# Searching among crystals of space group P-3m1 that contain tin for a particular Debye temperature

Among 9 crystals of space group P-3m1 that contain tin, I looked for a Debye temperature of 182 K to within 6 K, calculating one candidate at a time with MACE-MPA-0 in MACE 0.3.16. Here is the volume per atom of each candidate, as found in earlier calculations.

```
candidate   volume per atom (Å³)
SrAu2SnO4                   17.7
LiNiSn2                     20.5
Ba3Nb2SnO9                  16.2
ZnCu2SnO4                   13.7
Au2PtSnO4                   15.3
CoAgSn2                     20.1
PtSn3Te8                    29.8
CoNiSn2                     17.4
CoAuSn2                     19.8
```

Among crystals of space group P-3m1 that contain tin, earlier results suggest that a larger volume per atom mostly goes with a lower Debye temperature. That gave me a way to choose.

1. The search opens with CoAgSn2, whose Debye temperature turns out to be 243 K.
2. That is too high, so next comes a crystal with a larger volume per atom: LiNiSn2, with 20.5 Å³. It gives 223 K.
3. The value is too high, so the next candidate has a larger volume per atom: PtSn3Te8, at 29.8 Å³, giving 112 K.

After three runs, the search ends without a match. Going by the results so far and the rule I used to steer the search, the crystal I was after should have a volume per atom between 20.5 Å³ and 29.8 Å³. Yet none of the candidates I had not tried falls in that range. The closest I came was LiNiSn2, at 223 K.